We look for a crystal with a minimum optical phonon frequency of 16 cm⁻¹, within 2 cm⁻¹. There are 8 crystals that contain sulfur to choose from. Each candidate is calculated on its own, with PET-OMat-S in UPET. Below is the mean atomic mass of each candidate. These values are already known.

| candidate | structure | mean atomic mass (u) |
|---|---|---|
| CdPb4S5 | P-6m2 | 110 |
| NiGeTeS | R3m | 73 |
| CdHgS2 | R3m | 94 |
| VCrS4 | Cmmm | 39 |
| MnHgS2 | P-4m2 | 80 |
| In2TeS | R-3m | 97 |
| Zn4Cd4SeS7 | P3m1 | 63 |
| NiS | P4_2/mmc | 45 |

This rule holds for crystals that contain sulfur in earlier results: if the mean atomic mass is higher, the minimum optical phonon frequency is mostly lower. It guides the search.

We start with NiGeTeS. Its minimum optical phonon frequency comes out as 70 cm⁻¹. This is too high. So we pick a crystal with a higher mean atomic mass: In2TeS, with 97 u. It gives 16 cm⁻¹. In2TeS gives 16 cm⁻¹. This meets the target of 16 cm⁻¹. It took two runs.